The target is a volume per atom of 17.37 Å³ for TiTa (Cmmm), with an accepted deviation of 0.02 Å³. The required biaxial strain in the (001) plane is found from a series of PBEsol calculations in VASP 6.6.1. Runs are restricted to the settings 0, +1, +2 and +3 %.

The initial setting is 0 %, for which the calculation gives 17.02 Å³. The next setting is +1 %, since the value so far is too low and stretching a crystal usually gives it more volume. The run with +1 % returns 17.14 Å³. A straight line through the last two runs reaches the target at about +2.9 %. The nearest available setting, +3 %, is used next and gives 17.36 Å³. The search therefore ends, the target of 17.37 Å³ having been reached within the tolerance after three runs.